We seek the biaxial strain in the (001) plane that brings the Fermi velocity of ScHf2Nb (Pmm2) to 3.071 ×10⁵ m/s, within 0.020 ×10⁵ m/s, using MS2 calculations in VASP. The admissible settings are -3, -2, -1 and 0 %, and no others.

First result, at 0 %, is 3.116 ×10⁵ m/s.

Since the first run already sat at an end of the range and came out too high, every remaining candidate lies on one side of it. Next: -2 %. Result: 2.936 ×10⁵ m/s.

Between -2 % and 0 % the result crosses the target. Run at -1 %: 3.062 ×10⁵ m/s.

The target is 3.071 ×10⁵ m/s, and this result is within the tolerance. Total: three runs.